One at a time, 13 crystals that contain gallium are calculated with PBE0 in VASP until one has a minimum direct gap of 1.1 eV, within 0.2 eV. The structures were relaxed beforehand with PBE. For all candidates the mean atomic mass is known beforehand:

| candidate | structure | mean atomic mass (u) |
|---|---|---|
| GaInN2 | P3m1 | 53.14 |
| Ga2InAs3 | P3m1 | 79.84 |
| AlGaInN3 | Cc | 42.26 |
| ScGaN2 | R-3m | 35.67 |
| GaSb | zinc blende | 95.74 |
| Al2GaBN4 | Pm | 23.82 |
| Ga2InSb3 | P3m1 | 103.26 |
| Ga6SbAsP4 | Cm | 61.58 |
| Y3Sc4GaN8 | Pm | 39.27 |
| YScGaN3 | P3m1 | 40.93 |
| TiGa2O5 | C2/c | 33.41 |
| ScGaCu2O4 | P-3m1 | 38.22 |
| ScAlGaInS6 | R3 | 44.88 |

In earlier results for crystals that contain gallium, mean atomic mass and minimum direct gap mostly move in opposite directions, a higher mean atomic mass coming with lower values of minimum direct gap. The next candidate is chosen accordingly. For GaInN2, the first candidate, the minimum direct gap is 2.0 eV. The value is too high, so Ga6SbAsP4 is tried next for its higher mean atomic mass of 61.58 u. It gives 1.6 eV. Linear estimate from the last two results: a mean atomic mass of about 72.13 u. Next is Ga2InAs3, nearest at 79.84 u, giving 1.0 eV. The search therefore ends here with the crystal sought.